## A search over share of Se replaced by S for a given density in Se (Pm-3m)

The question is at which share of Se replaced by S the density of Se (Pm-3m) reaches 5.33 g/cm³, to within 0.10 g/cm³. We answer it by calculation with r2SCAN+D4 in VASP. It is worth stating the constraint explicitly: the only settings available for runs are 0, 25, 75 and 100 %.

Starting at 100 %, we find 3.18 g/cm³. The first run used a setting at one end of the available range, and its value came out too low. Only settings on one side remain, so the next run uses 75 %. It gives 4.01 g/cm³.

A linear estimate from the last two runs puts the target at roughly 35 %. The nearest setting is 25 %, which gives 5.39 g/cm³. With this the target of 5.33 g/cm³ is reached within the tolerance, and the search ends after three runs.

The table below lists every run described above, in the order in which they were made.

| share replaced (%) | density (g/cm³) |
|---|---|
| 100 | 3.18 |
| 75 | 4.01 |
| 25 | 5.39 |